# Solving for biaxial strain in its plane at a prescribed ionisation energy of BiIO (single layer)

The biaxial strain in its plane is sought at which the ionisation energy of BiIO (single layer) comes to 6.52 eV, within 0.01 eV. The ionisation energy is calculated with LDA in GPAW. All structures were first relaxed with r2SCAN. Restriction: the setting is limited to 0, +0.75, +1.5 and +2.25 %.

First run, at 0 %: 6.38 eV.

The starting setting was at one end of the range, and it fell short. Hence only settings on the opposite side are left, and +0.75 % is tried next, giving 6.43 eV.

Estimate (straight line, last two runs): +2.10 %. Available setting closest to it: +2.25 %, with 6.52 eV.

This is close enough to the target, and the search ends here after three runs.